Question: which of 13 crystals that contain aluminium has a Young's modulus of 98 GPa, within 8 GPa? We calculate the Young's modulus with revPBE in SIESTA, one candidate at a time. Earlier calculations give the volume per atom for each candidate, as follows.

| candidate | structure | volume per atom (Å³) |
|---|---|---|
| AlAs | wurtzite | 24.12 |
| Al2Ru | P4/mmm | 17.28 |
| Al2PN | P-4m2 | 15.34 |
| AlSb | wurtzite | 30.91 |
| Al2NiCu | P4/mmm | 12.79 |
| ScAlAg2O4 | P-3m1 | 13.10 |
| AlNi | CsCl type | 12.32 |
| Al3P2N | P3m1 | 17.50 |
| AlRu | CsCl type | 13.69 |
| LaMgAlAu | F-43m | 23.69 |
| Al3SbAs2 | Imm2 | 26.32 |
| AlMoN2 | P-3m1 | 9.46 |
| Al2Rh | P4/mmm | 17.29 |

Earlier results for crystals that contain aluminium show that those with a larger volume per atom mostly have a lower Young's modulus. That guides the choice here. Starting with AlMoN2, we get a Young's modulus of 478 GPa. Too high. So next a crystal with a larger volume per atom: AlSb, whose volume per atom is 30.91 Å³. It gives 73 GPa. Below target. Next is AlAs, with a smaller volume per atom of 24.12 Å³. Result: 97 GPa. This crystal meets the condition, and the search ends here.